## Finding the biaxial strain in the (0001) plane that gives NaYSe2 (R-3m) a set mean nearest-neighbour distance

The task: find the biaxial strain in the (0001) plane that gives NaYSe2 (R-3m) a mean nearest-neighbour distance of 2.862 Å, within 0.001 Å. We calculate with PBEsol in ABINIT 10.8.3. Our data set gives results at -2.4, -1.6, -0.8 and 0 % only.

We begin with 0 %. This gives 2.886 Å. Physics points the way here: stretching a crystal usually moves its atoms apart. With the value too high, we pick -1.6 %. The result is 2.870 Å. We draw a straight line through the last two results. It hits the target near -2.40 %. We run at -2.4 %, the closest setting, and get 2.862 Å. This is close enough. We end the search here.

Each run from the steps above has one row in the table. The rows follow the order of the runs.

```
strain (%)  mean nearest-neighbour distance (Å)
0                                         2.886
-1.6                                      2.870
-2.4                                      2.862
```